At which biaxial strain in the (0001) plane does the in-plane stress of SiGe3O8 (R-3) reach 11.033 GPa, within 1.000 GPa? I answer this question with SevenNet-l3i5 calculations in SevenNet. For this question, I am limited to -2.4, -1.2, +1.2 and +2.4 %.

A run at -1.2 % comes first, and it yields -6.603 GPa. My result is too low at this point. Since more stretching needs more tensile stress, the next setting should be +1.2 %. It gives 6.062 GPa.

A linear estimate based on the last two runs gives about +2.1 %. Since +2.4 % is the nearest setting available, I run it and find 11.531 GPa. The result is close enough to the target, so I end the search after three runs.